# Screening of crystals of the CsCl type for a target maximum zone-centre phonon frequency without LO shift

Among 14 crystals of the CsCl type, a crystal with a maximum zone-centre phonon frequency without LO shift of 326.7 cm⁻¹ within 9.0 cm⁻¹ is sought. The candidates are calculated one after another with PET-OMat-S in UPET. The mean nearest-neighbour distance of each candidate, known from earlier calculations, is listed in the following table.

| candidate | mean nearest-neighbour distance (Å) |
|---|---|
| NiB | 2.176 |
| CoB | 2.149 |
| HfCu | 2.800 |
| MnAu | 2.781 |
| ZrOs | 2.844 |
| MgMn | 2.804 |
| YAg | 3.156 |
| TiBe | 2.539 |
| ZnAu | 2.759 |
| YCd | 3.249 |
| TiCu | 2.664 |
| ZrCu | 2.827 |
| NiW | 2.597 |
| AlRu | 2.602 |

Earlier results for crystals of the CsCl type show that those with a larger mean nearest-neighbour distance mostly have a lower maximum zone-centre phonon frequency without LO shift. This trend was used to guide the choice of candidates.

The first crystal examined is HfCu, and its maximum zone-centre phonon frequency without LO shift is 140.2 cm⁻¹. This result is too low, so a crystal with a smaller mean nearest-neighbour distance is taken next: NiB, with a mean nearest-neighbour distance of 2.176 Å. It gives 316.6 cm⁻¹. The value is too low, and CoB, having a smaller mean nearest-neighbour distance of 2.149 Å, is therefore examined. It gives 331.9 cm⁻¹. This crystal meets the target within the tolerance and is thus the one being looked for.